# PtS (P4_2/mmc): biaxial strain in the (100) plane required for a specified volume per atom

This search looks for the biaxial strain in the (100) plane that brings the volume per atom of PtS (P4_2/mmc) to 18.483 Å³, to within 0.010 Å³, using PBEsol calculations in VASP. Only the settings 0, +0.5, +1 and +1.5 % are supported for runs.

The initial run is made at 0 % and gives 18.302 Å³.

+0.5 % is chosen next because the value is too low and stretching a crystal usually gives it more volume. The calculation returns 18.395 Å³.

The linear estimate from the last two runs is about +0.97 %. The run at +1 %, the closest available setting, gives 18.488 Å³.

With this result inside the tolerance, the workflow finishes after three runs.